The question was which of 11 crystals of space group P1 had a band gap of 0.981 eV, within 0.200 eV. The band gap was calculated for one candidate at a time with LDA in GPAW 26.7.0. The crystal structures had been relaxed with PBE before these calculations.

Each candidate's mean atomic mass had been known before the search and is given here.

\begin{tabular}{lr}
\hline
candidate & mean atomic mass (u) \\
\hline
AlGa3Sb2As2 & 79 \\
SiGeTeS3 & 54 \\
LuGaAg2O4 & 66 \\
Zr2HfGeO8 & 47 \\
ZnCuPd2Ir4B4 & 96 \\
HfTiSi2O8 & 34 \\
AlGaIn2As2P2 & 67 \\
Al3Ga3AsP5 & 43 \\
Ga4Te5S & 95 \\
Co2Ni2SiGe3 & 60 \\
CsRbSb4S8 & 69 \\
\hline
\end{tabular}

For crystals of space group P1, earlier results indicated that the band gap was mostly smaller where the mean atomic mass was higher. This rule guided the search.

The search began with Ga4Te5S, which gave 0.408 eV. The result was too low, so a crystal with a lower mean atomic mass was taken next: AlGa3Sb2As2, whose mean atomic mass is 79 u. It gave 0.000 eV. Against expectation, AlGa3Sb2As2 moved the result away from the target, showing that the mean atomic mass did not settle the matter. A candidate with a lower mean atomic mass was needed because the result was too low. LuGaAg2O4, with 66 u, gave 1.050 eV. The crystal therefore met the requirement, and the search stopped here.